**Finding a target effective electron mass among crystals of four elements**

We looked for a crystal among 12 crystals of four elements whose effective electron mass is 0.10 mₑ, within 0.01 mₑ, calculating one candidate at a time using LAK in VASP. The geometries used here come from an earlier relaxation with HSE06, not with the method that produced the tabulated values.

The minimum direct gap of each candidate is known from earlier calculations and listed below.

```
candidate,minimum direct gap (eV)
ZnHg2PbTe4 (R3m),0.48
BeHg2PbTe4 (R3m),0.57
HfCd4SiO8 (P2/m),2.07
AlCdNO (Pmc2_1),2.17
MgAlNO (Pmc2_1),4.24
AlHgNO (Pmma),2.37
ZnAlAsSe (R3m),2.46
MgHg2PbTe4 (R3m),0.44
MgSn2Pb2Se5 (Imm2),0.72
Mg5HgSe2S4 (P3m1),1.89
ZnAlNO (Pmc2_1),3.21
Cd4SiGeO8 (P2/m),1.67
```

Earlier data on crystals of four elements point the way here. Those with a larger minimum direct gap mostly show a larger effective electron mass. Starting with Mg5HgSe2S4, the calculated effective electron mass is 0.29 mₑ. Above the target, so the search turns to a smaller minimum direct gap. For ZnHg2PbTe4, with a minimum direct gap of 0.48 eV, the result is 0.11 mₑ. This crystal is the one we were looking for, so the search stops here.